To find out at which pressure the density of states near the Fermi level of ZrMoS4 (P2/m) equals 0.61 states/eV per atom within 0.01 states/eV per atom, a series of rev-vdW-DF2 runs was made in VASP 6.6.1. We only have calculations at 0, 2, 4 and 8 GPa, so those are the settings to choose from.

We start at 4 GPa, which gives 0.57 states/eV per atom. Too low so far. To see which way the value moves, we add a run at 8 GPa, which gives 0.53 states/eV per atom. From the last two runs, a linear estimate gives roughly 0.0 GPa. The next run is at 0 GPa, the nearest available, and gives 0.62 states/eV per atom. That counts as a match for the target, and the search ends here after three runs.